### In-plane stress of Co2NiRuSi8 (C2/m) as a function of biaxial strain in the (010) plane

This search determines the biaxial strain in the (010) plane that brings the in-plane stress of Co2NiRuSi8 (C2/m) to -2.640 GPa (tolerance 0.200 GPa). Each run is a PBE calculation in VASP. Runs are available only at -1, -0.5, +0.5 and +1 %.

The search starts at +0.5 %, where the value is 1.115 GPa. Because more stretching needs more tensile stress, a value that is too high calls for a move toward -0.5 %. That run gives -1.245 GPa.

A straight line through the last two runs reaches the target at about -1.09 %. The nearest available setting, -1 %, gives -2.599 GPa. The result matches the target of -2.640 GPa within the tolerance, so the search stops after three runs.